# Share of Be replaced by Zn required for a target mean nearest-neighbour distance of BeO (wurtzite)

Target: a mean nearest-neighbour distance of 1.867 Å for BeO (wurtzite), within 0.020 Å, set by share of Be replaced by Zn. Runs use PBE in VASP. Calculations are available only at 0, 16.7, 50, 83.3 and 100 %.

A first run at 50 % yields 1.744 Å.

Since the result is too low and the direction is not yet known, a second run at 16.7 % follows, giving 1.680 Å.

Turning to the other side, a run at 83.3 % gives 1.858 Å.

The target 1.867 Å is met within the tolerance, which ends the search after three runs.

All runs described above, in order of execution:

| share replaced (%) | mean nearest-neighbour distance (Å) |
|---|---|
| 50 | 1.744 |
| 16.7 | 1.680 |
| 83.3 | 1.858 |